The volume per atom of 11 crystals of space group R-3 that contain oxygen is not yet known. One with 12.229 Å³, within 0.100 Å³, is wanted. They are calculated one at a time with SevenNet-0+D3(BJ) in SevenNet. The candidates and their known mean atomic mass are as follows:

| candidate | mean atomic mass (u) |
|---|---|
| AlGaIn2O6 | 42 |
| Li8SnO6 | 18 |
| GaIn3O6 | 51 |
| ZnGeO3 | 37 |
| ScGaIn2O6 | 44 |
| MgTiBi2O6 | 59 |
| La2AlGaO6 | 47 |
| LiBiO3 | 53 |
| La2ScAlO6 | 45 |
| Li8GeO6 | 15 |
| Sc4ZrTi2O12 | 29 |

Among crystals of space group R-3 that contain oxygen, those with a higher mean atomic mass mostly have a larger volume per atom. Earlier results show this. The search uses it. First comes MgTiBi2O6, with a volume per atom of 12.342 Å³. This is above the target. A candidate with a lower mean atomic mass is needed, and LiBiO3 (53 u) is chosen. It gives 12.483 Å³. LiBiO3 moved the result the wrong way despite its mean atomic mass. The mean atomic mass does not decide everything. The search continues. A lower mean atomic mass should lower the result, so GaIn3O6 (51 u) is calculated next, giving 12.226 Å³. Its value meets the target of 12.229 Å³. This is the crystal that was looked for.